## A search among crystals of space group P3m1 that contain oxygen for a given mean nearest-neighbour distance

The following question is considered: which of 11 crystals of space group P3m1 that contain oxygen has a mean nearest-neighbour distance of 1.9592 Å, within 0.0200 Å? The mean nearest-neighbour distance is obtained with PET-OMat-S in UPET 0.3.1, one candidate after another.

For all candidates the mean atomic mass is known in advance. The values are given in the following table.

```
candidate   mean atomic mass (u)
MgZn4O5                    36.58
MgZn3Cd2O6                 45.10
La5LuO9                    67.57
LaLuO3                     72.38
CdCu7O8                    42.83
La5AlO9                    57.70
Si2GePbO8                  38.67
MnZnSO                     42.09
LaAgSO                     73.71
MgCu3O4                    34.87
MnZn5O6                    39.82
```

The selection makes use of the observation, from earlier results for crystals of space group P3m1 that contain oxygen, that a higher mean atomic mass is mostly accompanied by a larger mean nearest-neighbour distance. A value of 2.3175 Å results for La5AlO9, the first candidate. The value is too high. The next candidate is therefore MgZn4O5, whose mean atomic mass is lower, at 36.58 u, and for which 2.0007 Å is obtained. Since the value exceeds the target, a candidate with a lower mean atomic mass is chosen, namely MgCu3O4 (34.87 u). The calculation yields 1.9599 Å. The target of 1.9592 Å is met within the tolerance, and the search among the crystals ends here.